For W2MoSe3S3 (single layer), the share of S replaced by Te is sought at which the lattice parameter b comes to 17.37 Å, within 0.08 Å. Each run is a calculation with PBEsol in GPAW 26.7.0. The set of settings at which calculations were possible is limited to 0, 33.3, 66.7 and 100 %.

The search begins at 100 %, where the value obtained is 17.52 Å. A value that is too high at an extreme setting leaves only one direction open. Accordingly, 66.7 % was examined next, and it gave 17.14 Å. Between the adjacent settings 66.7 % and 100 % the result passes the target of 17.37 Å, but neither lies within the tolerance. The nearest result is that of 100 %, namely 17.52 Å. By linear interpolation, the target would be reached at about 87 %.